## Adjusting share of Se replaced by S to reach a chosen Debye temperature for CdSe (wurtzite)

We want the share of Se replaced by S that brings the Debye temperature of CdSe (wurtzite) to 198.1 K, give or take 2.0 K. Calculations with PBEsol, run in the unnamed code, are used to find it. Runs can only be done at 0, 16.7, 50, 83.3 and 100 %. Nothing in between is available.

A first calculation at 16.7 % comes out at 184.9 K. As the value is too low and a single run gives no direction, the next run is at 50 %. It comes out at 196.7 K. This meets the target of 198.1 K to within the tolerance, and the search ends.